Effective electron mass among crystals of four elements

Search across 12 crystals of four elements. Target effective electron mass: 2.5 mₑ ± 0.1 mₑ. Each candidate is run with PBE in CP2K.

Earlier calculations supply band gap for all candidates, listed below.

```
candidate           band gap (eV)
Li6HS2Cl (C2)                3.45
La2YAlO6 (P3m1)              2.63
Rb3KHg2O4 (Amm2)             2.10
TiSiCO6 (P2)                 3.59
ScNbPb2O6 (P4/mmm)           1.30
ZrSnPb2O6 (I4mm)             2.27
Si2SnCO8 (P3)                2.54
LaTaGe2O8 (I-4m2)            2.90
MgAg2SiS4 (Pmn2_1)           1.47
Mg2Zn3CdO6 (Cm)              1.07
SiSnCO6 (P2)                 2.38
Ba3Ti2PbO9 (Amm2)            1.31
```

Guide for the selection: in earlier results for crystals of four elements, band gaps and effective electron masses mostly rise together.

1. The first crystal calculated is ScNbPb2O6, with an effective electron mass of 0.4 mₑ.
2. This lies below the target. A crystal with a larger band gap is tried next: TiSiCO6, at 3.59 eV. The result is 2.5 mₑ.

This crystal meets the target within tolerance. The search stops here.